Among 11 crystals of four elements, one is sought whose transverse speed of sound equals 4.3 km/s within 0.1 km/s. The candidates are calculated one after the other with HSEsol in the unnamed code. Earlier calculations provide the volume per atom for every candidate, as shown below.

| candidate | volume per atom (Å³) |
|---|---|
| HfZn3AlGa2 (C2/m) | 17.6 |
| LiAl2AgSe4 (I-4) | 23.3 |
| MgZnGe2As4 (I-4) | 23.1 |
| Sr2ScRuO6 (Fm-3m) | 12.3 |
| GaCuSeS (Cc) | 19.8 |
| ZnGaCuS3 (Cm) | 18.7 |
| LiAl2AgTe4 (I-4) | 29.4 |
| Ga2Cu2Se3S (C2) | 20.6 |
| HfZn3Al2Ga (C2/m) | 17.7 |
| LiAl2AgS4 (I-4) | 20.0 |
| Ga2Cu2SeS3 (C2) | 19.0 |

Among crystals of four elements, the transverse speed of sound has in earlier results mostly fallen as the volume per atom rises, and the search is guided accordingly.

The search begins with GaCuSeS. Its transverse speed of sound is calculated to be 2.7 km/s. Since the value is too low, a candidate with a smaller volume per atom is chosen, namely Sr2ScRuO6 (12.3 Å³). The calculation gives 4.3 km/s. The search is thus complete: this crystal meets the requirement within the tolerance.